I looked among 9 crystals of space group I-4m2 for a bulk modulus of 73.62 GPa, within 6.00 GPa. The bulk modulus was calculated for one candidate after another, with PBEsol in VASP 6.6.1. I start from the mean nearest-neighbour distances obtained in earlier calculations, which the table below gives for each candidate.

```
candidate,mean nearest-neighbour distance (Å)
HfCdAs2O8,1.7929
Ge5C,2.2642
ScTaGe2O8,1.8025
BeCd2Te2Se,2.5594
Zr2SiGeO8,1.7640
Mg3TeSe2,2.6167
Sc3Ga5N8,1.9829
In3SbN2,2.3015
Lu2VPO8,1.7333
```

I relied on a trend seen in earlier results for crystals of space group I-4m2: where the mean nearest-neighbour distance is larger, the bulk modulus mostly falls.

A first run for Mg3TeSe2 gives 43.64 GPa. That is too low, so I turned next to a crystal with a smaller mean nearest-neighbour distance: BeCd2Te2Se, whose mean nearest-neighbour distance is 2.5594 Å. It gives 50.53 GPa. The linear estimate from the last two results is a mean nearest-neighbour distance of about 2.3674 Å. Among the remaining crystals, In3SbN2 with 2.3015 Å is nearest, and its result is 83.38 GPa. I made three runs in total and did not find the crystal I was looking for. By the rule behind the search and the values obtained, its mean nearest-neighbour distance should lie between 2.3015 Å and 2.5594 Å. None of the candidates left untried falls in that window. The nearest value came from In3SbN2, with 83.38 GPa.